The Debye temperature of NaF (rock salt) should come to 400.48 K, within 7.00 K. The share of Na replaced by K that achieves this is sought with PBEsol in Quantum ESPRESSO. At 0, 25, 50, 75 and 100 % a run is possible, and at no other setting.

Run one: 0 %, giving 478.05 K. Already at an end of the range, the first run gave a value that is too high. That leaves settings on one side only. Next is 25 %, which gives 419.72 K. Right direction, too short a step. Moving on to 50 % gives 382.36 K. With 25 % and 50 % adjacent and the target of 400.48 K between their results, the search can go no further. Each misses the tolerance. The closer one is 50 %, giving 382.36 K. A line through both results meets the target at about 38 %.

Every run mentioned so far is collected in the following table, first to last.

| share replaced (%) | elastic Debye temperature (K) |
|---|---|
| 0 | 478.05 |
| 25 | 419.72 |
| 50 | 382.36 |